At what biaxial strain in the (0001) plane does the Drude plasma energy of PdTe2 (CdI2 type) reach 5.677 eV, within 0.010 eV? We answer this with PBEsol calculations in the unnamed plane-wave code. Runs are limited to 0, +1, +2 and +3 %, and no intermediate settings are available.

The initial calculation at 0 % yields 5.761 eV. At the extreme setting used first, the value was too high. Settings on one side are therefore the only ones left, and +1 % was tried next. It gave 5.733 eV. A straight line through the last two runs reaches the target at about +3.0 %. The nearest available setting is +3 %, which gives 5.541 eV. The last two results define a straight line that meets the target at about +1.6 %. At +2 %, the nearest setting available, the value is 5.678 eV. The target value is thus reached within the tolerance, and the search ends at this point.